We want the biaxial strain in the (111) plane at which Rb2AgSbCl6 (Fm-3m) has a volume per atom of 29.350 Å³, to within 0.050 Å³, and we find it with r2SCAN calculations in GPAW 26.7.0. Only -2.4, -1.2, 0, +1.2 and +2.4 % are available as settings for the runs.

To begin with, a run at 0 % gives 29.914 Å³.

The value so far is too high. Since stretching a crystal usually gives it more volume, the next setting to try is -1.2 %, which gives 29.645 Å³.

A straight line through the last two runs reaches the target at about -2.5 %. The nearest available setting is -2.4 %, which gives 29.370 Å³.

With this result inside the tolerance, the search is complete after three runs.